Finding the thickness of a film with (10-10) faces that gives CdS (wurtzite) a wanted band gap

We want the band gap of CdS (wurtzite) to be 2.890 eV, within 0.020 eV, and vary the thickness of a film with (10-10) faces to get there. The calculations use PBE0@PBE in GPAW. Before these calculations, the structures had been relaxed with PBE. Possible runs are restricted to the settings 7.3, 10.9, 14.5 and 18.2 Å.

The first run, at 7.3 Å, gives 3.160 eV.

First run: extreme setting, value too high. Only the settings on one side remain, so 14.5 Å comes next. Result: 2.886 eV. This is within the tolerance, so the search stops here.